Tuning the Young's modulus of Hf3Si3N8 (R3) through the share of Hf replaced by Zr

Using UPET with PET-OMat-S, we search for the share of Hf replaced by Zr at which the Young's modulus of Hf3Si3N8 (R3) equals 191.4 GPa to within 0.6 GPa. Keep in mind that runs are possible at 0, 33.3, 66.7 and 100 % and at no other settings.

We begin at 33.3 %, which gives 196.5 GPa.

That lies above the target. To see which direction helps, we add a run at 0 %, and obtain 201.4 GPa.

A linear estimate from the last two runs points to about 68 %. The nearest setting we can use is 66.7 %, and it gives 191.6 GPa.

That lies close enough to the target of 191.4 GPa, and the search is complete after three runs.